For PtS (P4_2/mmc), we vary the biaxial strain in the (001) plane and calculate the density with PBEsol in the unnamed plane-wave code until it meets 10.213 g/cm³, within 0.010 g/cm³. For this question, the workflow performs runs at -0.75, 0, +0.75 and +1.5 % and at no intermediate setting.

At 0 %, the first calculation yields 10.295 g/cm³.

Because stretching a crystal usually lowers its density, a result that is too high points to +0.75 % as the next setting. That run gives 10.207 g/cm³.

That is within the tolerance, which ends the search after two runs.

An interpolation between the runs places a value of exactly 10.213 g/cm³ near +0.699 %.